### A search of crystals that contain germanium for a given effective electron mass

Which of the 10 crystals that contain germanium has an effective electron mass of 0.20 mₑ? A result within 0.01 mₑ is accepted, and the effective electron mass is obtained for each candidate separately from PBE calculations in GPAW. Before the values were computed, the structures were relaxed with PBEsol.

Earlier calculations provide the minimum direct gap for every candidate, as given in the following table.

| candidate | structure | minimum direct gap (eV) |
|---|---|---|
| ZnAl2GeN4 | Pm | 1.570 |
| Si11Ge | P3m1 | 0.914 |
| Si3Ge2PbN8 | Pm | 1.492 |
| TiGe2SnO6 | P4mm | 2.532 |
| Ge2N2O | Imm2 | 3.160 |
| GePb2O6 | C2 | 0.398 |
| Zn4SiGeO8 | I-4 | 2.509 |
| SiGe2SnO8 | Cmm2 | 1.774 |
| ZrHfGe2O8 | I-4 | 4.208 |
| SiGe5N8 | I-4 | 2.370 |

The selection is guided by earlier results for crystals that contain germanium, in which a larger minimum direct gap mostly accompanies a larger effective electron mass.

The first candidate is Zn4SiGeO8, and its effective electron mass is found to be 0.30 mₑ.

Since the result exceeds the target, the next candidate should have a smaller minimum direct gap. ZnAl2GeN4 is chosen (1.570 eV), and 0.24 mₑ is obtained.

A straight-line estimate gives a minimum direct gap of approximately 0.944 eV for the target. Of the candidates left, Si11Ge lies nearest, at 0.914 eV, and a value of 0.28 mₑ is found.

The outcome for Si11Ge moves away from the target, so the minimum direct gap is seen to be an imperfect guide. The search is continued with the remaining candidates. Since the result exceeds the target, the next candidate should have a smaller minimum direct gap. GePb2O6 is chosen (0.398 eV), and 0.20 mₑ is obtained.

This crystal is therefore the one sought, and the search is ended.